This section asks which pressure gives ReMoSe4 (P-6m2) a density of 8.93 g/cm³, within 0.03 g/cm³, and answers it with PBE+D3(BJ) calculations in VASP 6.6.1. Calculations can be done at 0, 1.5, 3 and 4.5 GPa and at no other setting.

At 0 GPa, the first run gives 8.53 g/cm³. It is known that pressure raises the density. With the current value too low, the search continues at 3 GPa, which yields 8.95 g/cm³. With this value the target of 8.93 g/cm³ is met, and no further run is needed.